Here it is shown how one of 12 crystals that contain tantalum can be found with a shear modulus within 3.00 GPa of 178.66 GPa. Each calculation is made with PET-OMat-S in UPET and covers a single candidate.

The table below gives the volume per atom for each candidate, as obtained in earlier calculations.

| candidate | structure | volume per atom (Å³) |
|---|---|---|
| ZrTaC2 | P-3m1 | 12.1 |
| TaNb3As2P2 | Pmm2 | 17.0 |
| ZrTaSi2 | P4/mmm | 18.2 |
| Ta4Si3Ge | Pmmm | 16.2 |
| Ta2VMoSi8 | P4/mmm | 14.0 |
| Ta3Si4As2 | C222 | 15.4 |
| TaW2MoP4 | Amm2 | 14.9 |
| TaW14Mo | I-42m | 16.5 |
| Ta3MoN2 | P3m1 | 13.3 |
| Ta4NbCrC4 | C2/m | 12.5 |
| TiTaCoRu | Pmmm | 14.8 |
| Ta3Nb3Sb2 | R32 | 18.8 |

The choice of candidates can be guided by earlier results for crystals that contain tantalum. In those, the shear modulus was mostly lower when the volume per atom was larger.

A value of 53.10 GPa is obtained for ZrTaSi2, the first candidate. This result is too low, so a crystal with a smaller volume per atom is chosen next: ZrTaC2, whose volume per atom is 12.1 Å³. It gives 179.64 GPa. This result lies within the tolerance, and the search among the crystals is stopped here after two runs.